Finding the pressure that gives CoNiB (Fmmm) a desired density

To find out which pressure gives CoNiB (Fmmm) a density of 8.689 g/cm³, within 0.030 g/cm³, we carry out a series of MACE-MPA-0 calculations in MACE. Calculations are available only at the following settings: 0, 4, 8 and 16 GPa.

The search opens with a run at 0 GPa, which gives 8.193 g/cm³. With the result too low, we can rely on a simple physical fact: pressure raises the density. The setting that this suggests next is 4 GPa, and it gives 8.328 g/cm³. Drawing a straight line through the two most recent results, the target lies at roughly 14.7 GPa. At the nearest setting, 16 GPa, the result is 8.693 g/cm³. This is close enough to 8.689 g/cm³ to end the search, which took three runs in total.